We look for a minimum optical phonon frequency of 97.17 cm⁻¹, within 4.00 cm⁻¹, among 12 crystals of three elements. Each candidate gets its own PBEsol+D3 calculation in SIESTA 5.4.2. Below are the candidates with their volume per atom, taken from earlier calculations.

| candidate | structure | volume per atom (Å³) |
|---|---|---|
| Zn3Te2Se | P3m1 | 26.1 |
| Hg2SeS | P3m1 | 26.9 |
| GaInAs2 | R3m | 25.5 |
| NaIO4 | I4_1/a | 13.6 |
| Zn2TeSe | Pmn2_1 | 25.1 |
| Cd2PbS3 | I-4m2 | 27.0 |
| SrMgSe2 | R-3m | 24.5 |
| Li4NF | I4_1/a | 9.5 |
| Ca2AsCl | R-3m | 25.0 |
| Ca2AsBr | R-3m | 26.5 |
| BiSbTe3 | R3m | 32.2 |
| Cd4TeSe3 | P-43m | 29.0 |

For crystals of three elements, volume per atom and minimum optical phonon frequency mostly move in opposite directions in earlier results. A larger volume per atom thus points to a lower minimum optical phonon frequency. This rule is limited to crystals of three elements. The first candidate is Zn3Te2Se. Its minimum optical phonon frequency comes out at 29.15 cm⁻¹. Too low. Next comes NaIO4, whose volume per atom is smaller at 13.6 Å³. Its result is 97.19 cm⁻¹. This is within the tolerance. The search is complete.